The search described here concerns the biaxial strain in the (010) plane at which the minimum direct gap of LaLuO3 (Pnma) attains 4.10 eV, allowing a deviation of 0.01 eV. It relies on calculations with PBEsol, run in SIESTA. Results can be obtained at -0.8, 0, +0.8 and +1.6 %, and at no other settings.

At -0.8 %, the first run produces a value of 4.19 eV. A result above the target at the outermost setting leaves only one direction open for the search. The calculation proceeds to 0 %, which gives 4.16 eV. The last two runs, joined by a straight line, indicate the target at roughly +1.60 %. The closest setting that can be used is +1.6 %, where the result is 4.04 eV. A linear estimate based on the last two results places the target near +0.80 %. The run is therefore made at +0.8 %, the closest available setting, and yields 4.10 eV. This value lies within the tolerance, and the search concludes.